The target is an effective electron mass of 0.317 mₑ, within 0.040 mₑ, among 12 crystals that contain nitrogen. Each candidate is calculated in turn with PBE, using SIESTA.

From earlier calculations, the minimum direct gap of every candidate is already known:

| candidate | structure | minimum direct gap (eV) |
|---|---|---|
| ScInN2 | P-4m2 | 1.9 |
| HfNF | half-Heusler | 4.1 |
| YScInN3 | Imm2 | 1.5 |
| B5P3N2 | Imm2 | 0.8 |
| Si4GeSnN8 | R3m | 2.2 |
| AlBN2 | R-3m | 3.3 |
| AlGaInN3 | Cm | 1.2 |
| ScGa2B3N6 | P3m1 | 2.5 |
| Al2GaInN4 | Pm | 1.7 |
| B2PN | P3m1 | 0.9 |
| AlGa2N3 | Cc | 2.3 |
| Si3N4 | P6_3/m | 4.3 |

Within crystals that contain nitrogen, earlier results link a larger minimum direct gap to a larger effective electron mass in most cases, which guides the choice of candidates.

For Si3N4, the first candidate, the calculation gives 0.494 mₑ.

Too high a value calls for a smaller minimum direct gap. The candidate HfNF, with 4.1 eV, is calculated next and gives 1.155 mₑ.

Contrary to the rule of thumb, HfNF lands further from the target. Other factors besides minimum direct gap play a part. With the result too high, Al2GaInN4 is chosen for its smaller minimum direct gap of 1.7 eV. It returns 0.206 mₑ.

Joining the two latest results by a straight line points to a minimum direct gap of roughly 2.0 eV. ScInN2, with 1.9 eV, is nearest among those left and yields 0.273 mₑ.

With the result too low, Si4GeSnN8 is chosen for its larger minimum direct gap of 2.2 eV. It returns 0.295 mₑ.

Here the crystal that was looked for is found, and no further candidates are needed.